# Finding the pressure at which Al4CuRh (P4/mmm) reaches a target mean nearest-neighbour distance

The aim is to find the pressure at which Al4CuRh (P4/mmm) has a mean nearest-neighbour distance of 2.479 Å, to within 0.004 Å. I use MACE-MPA-0 in MACE. I can run calculations only at the following settings: 0, 3, 6, 9 and 12 GPa.

I start at 0 GPa and obtain 2.532 Å. My current result is too high, and pressure usually brings the atoms closer together. I therefore chose 3 GPa and obtained 2.512 Å. A linear estimate from the two latest runs gives about 7.9 GPa. The closest setting I can use is 9 GPa. It gives 2.477 Å. That is within the tolerance, so the search ends here.